The aim is to find the pressure that brings the lattice parameter a of Mo (bcc) to 3.102 Å, with a tolerance of 0.002 Å. Runs were done with PBEsol in ABINIT 10.8.3. It should be kept in mind that calculations are possible at 0, 3, 6, 9 and 12 GPa and at no other settings.

The first run, at 0 GPa, gives 3.133 Å. The value so far is too high. Since pressure usually shortens the lattice parameters, the next run uses 3 GPa, which gives 3.122 Å.

A linear estimate from the last two runs puts the target at about 8.5 GPa. The closest setting available, 9 GPa, was used and gives 3.102 Å. This falls within the tolerance, so the search is complete after three runs.